At which biaxial strain in the (110) plane does the mean nearest-neighbour distance of AlP (zinc blende) reach 2.350 Å, within 0.001 Å? Calculations with r2SCANh in VASP 6.6.1 answer this. Calculations can be run at -1, -0.5, 0, +0.5 and +1 % and at no other settings.

At 0 %, the first calculation gives 2.366 Å.

It is known that stretching a crystal usually moves its atoms apart. As the value so far is too high, -1 % is chosen next and yields 2.350 Å. With this result inside the tolerance, the search for 2.350 Å is complete.